Among 15 crystals that contain sulfur, we seek a crystal whose transverse speed of sound equals 2.212 km/s to within 0.090 km/s. Candidates are calculated one after the other with PET-MAD-S 1.6, using UPET 0.3.1. The volume per atom of each candidate is known from earlier calculations and is listed in the following table.

| candidate | volume per atom (Å³) |
|---|---|
| Cd3HgTe2SeS (P3m1) | 31.142 |
| V2SeS (Imm2) | 14.406 |
| AgSbS3 (C2/m) | 25.712 |
| Cu3AgSb4S8 (Pm) | 21.663 |
| ScAl2GaS6 (R3) | 18.498 |
| WS2O (P6/mmm) | 22.302 |
| ZrZnCu2Se3S (P1) | 22.164 |
| Cd3Se2S (Immm) | 22.000 |
| BeAg2GeS4 (I-4) | 19.812 |
| Sr3SeS2 (P-3m1) | 28.667 |
| Y3GaCdS7 (P6_3) | 21.367 |
| Ba2SrS3 (Immm) | 31.263 |
| Na2LiSb3S6 (P2/m) | 20.853 |
| V2SeS (P-6m2) | 14.317 |
| K4Se5S (Cm) | 30.800 |

The selection relies on a trend found earlier for crystals that contain sulfur: a larger volume per atom mostly accompanies a lower transverse speed of sound.

The first candidate is AgSbS3, whose transverse speed of sound comes out as 1.337 km/s. The result falls short of the target. The next candidate is therefore BeAg2GeS4, whose volume per atom is smaller at 19.812 Å³. Its result is 2.229 km/s. This crystal is therefore the one sought, and the search ends.